We look for the biaxial strain in the (0001) plane that brings the in-plane stress of NbCrW2N4 (P3m1) to 7.3 GPa (tolerance 0.8 GPa), calculating with CHGNet 0.3.0 in the chgnet package. Only the settings -2, -1, +1 and +2 % are available for runs.

At -2 %, the calculation gives -8.2 GPa. So far the result is too low. It is known that more stretching needs more tensile stress, so +1 % is the next setting to try. It gives 4.0 GPa. The last two runs, joined by a straight line, point to about +1.8 %. The closest setting we can use is +2 %, giving 6.8 GPa. The result lies within the tolerance, and the search ends after three runs.